### Searching among crystals that contain gallium for a given band gap

The question is which of 10 crystals that contain gallium reaches a band gap of 4.629 eV, within 0.100 eV. We answer it by calculating one candidate after the other with HSE06@PBE in GPAW. Before these calculations, the structures were relaxed with a different method, PBEsol.

Before any calculation, we already know the mean atomic mass of each candidate, as listed below.

```
candidate   structure  mean atomic mass (u)
AlGa3In4P8       P3m1                 58.95
Al3Ga5N8         P3m1                 33.85
AlGa5As6         Pmm2                 68.76
AlGaIn5BP8         Pm                 58.09
YGaO3            C2/m                 41.33
Ga6Sb2As3P         P1                 76.47
GaInBi2S6       P-6m2                 79.49
GaInAg2S4         I-4                 66.07
BaGaBO3F2      P6_3/m                 37.98
MgGa2GeN4         I-4                 36.55
```

A useful guide comes from earlier results for crystals that contain gallium. Those with a higher mean atomic mass mostly have a smaller band gap, so we pick candidates with this in mind.

The search opens with GaInAg2S4. Its band gap is 1.746 eV. Since we are below the target, we choose a crystal with a lower mean atomic mass. YGaO3, at 41.33 u, gives 4.668 eV. That is close enough to the target of 4.629 eV, so this crystal is our answer.